For AlAgS2 (P3m1), the biaxial strain in the (0001) plane giving a volume per atom of 19.097 Å³ within 0.080 Å³ is searched for, using r2SCAN as implemented in the unnamed plane-wave code. The settings considered here are restricted to -3, -1.5, 0, +1.5 and +3 %.

The search is begun at 0 %, where 18.349 Å³ is found. It is known that stretching a crystal usually gives it more volume. With the current value too low, the calculation was therefore repeated at +1.5 %, which yielded 18.754 Å³. A straight line through the last two runs reaches the target at about +2.8 %. The nearest available setting, +3 %, gives 19.153 Å³. The target is thus reached within the tolerance, and the search was completed after three runs.

A complete list of the runs, arranged chronologically, is given in the following table.

| strain (%) | volume per atom (Å³) |
|---|---|
| 0 | 18.349 |
| 1.5 | 18.754 |
| 3 | 19.153 |